# Screening crystals with the spinel structure for a wanted shear modulus

Which of 10 crystals with the spinel structure has a shear modulus of 20 GPa, within 4 GPa? The shear modulus is calculated with MACE-MPA-0 in MACE, one candidate at a time. Known volumes per atom of the candidates, from earlier calculations:

| candidate | volume per atom (Å³) |
|---|---|
| CaY2Se4 | 31.4 |
| ZnFe2Se4 | 19.1 |
| MgRh2O4 | 11.6 |
| Cd2SnO4 | 14.4 |
| Ni2CuTe4 | 22.9 |
| MgCo2O4 | 10.0 |
| MgIr2O4 | 11.7 |
| MgCr2Se4 | 22.4 |
| Zr2SiN4 | 11.9 |
| Hf2SiN4 | 11.5 |

For crystals with the spinel structure, earlier results link a larger volume per atom mostly to a lower shear modulus. The next candidate is picked accordingly.

The first run, for MgCo2O4, gives 62 GPa.

Too high. Next is Cd2SnO4, whose volume per atom is larger (14.4 Å³). Result: 34 GPa.

By a straight line through the last two results, the target lies at a volume per atom of about 16.6 Å³, so ZnFe2Se4 (19.1 Å³) is next: 30 GPa.

A linear estimate places the target near a volume per atom of 30.9 Å³. Of the remaining candidates, CaY2Se4 (31.4 Å³) is closest and yields 8 GPa.

Linear estimate from the last two results: volume per atom about 24.7 Å³. Closest remaining: Ni2CuTe4 at 22.9 Å³, result 22 GPa.

This crystal is therefore the answer, found after five runs.